Identifying crystals of four elements with a target minimum direct gap

Using VASP at the r2SCAN+rVV10 level, we calculate the minimum direct gap of 13 crystals of four elements one at a time until a value of 1.67 eV, within 0.10 eV, is found. The formation energy of each candidate, known from earlier calculations, is listed below.

```
candidate    structure  formation energy (eV/atom)
HfSn2Se3S3          Cm                       −0.87
GeSnTeS            R3m                       −0.24
GeSnBi4Te8        C2/m                       −0.23
Pb4As2Te2S5       R-3m                       −0.45
ScGeBiTe4          R3m                       −0.59
Ge2Sb4Te7Se         Cm                       −0.12
Zn2GeSn3O6        P4mm                       −1.29
ZrTiPb2O6        Fm-3m                       −2.72
GeBiSb3Se7        P3m1                       −0.29
AlBSbAs           P3m1                       −0.03
WMo2Te4Se2        P3m1                       −0.36
ScPbPBr2         P-6m2                       −0.84
CsNaTa2O6         Amm2                       −2.84
```

Earlier results for crystals of four elements indicate that those with a higher formation energy mostly have a smaller minimum direct gap, and this trend guides the choice of candidates.

We begin with AlBSbAs, for which the minimum direct gap is 1.17 eV.

Since the result lies below the target, the next candidate should have a lower formation energy. The choice is ScGeBiTe4 (−0.59 eV/atom), giving 0.93 eV.

ScGeBiTe4 does not follow the expected trend, as its result lies further from the target. Evidently the formation energy is not decisive on its own, and further candidates are calculated. With the value too low, a lower formation energy is sought, and Zn2GeSn3O6 (−1.29 eV/atom) is selected. It returns 1.72 eV.

The result agrees with 1.67 eV within the tolerance, so this crystal is the one sought.